Search for the pressure that gives CaSi (Cmcm) the wanted change in volume per atom

Here the question is at what pressure the change in volume per atom of CaSi (Cmcm) comes to −3.12 % within 0.40 %, and it is answered by PBEsol calculations run in VASP. At 2, 4, 6 and 8 GPa, and at no other setting, runs could be performed.

The first run, at 8 GPa, gives −10.61 %. At the outermost setting the value already fell short of the target, which leaves settings on one side only. Of these, 4 GPa is run next, with a result of −6.03 %. From a straight line through the two most recent results, the target should be met at roughly 1.5 GPa. At 2 GPa, the nearest available setting, the result is −3.26 %. This lies within the tolerance, so the search ends here.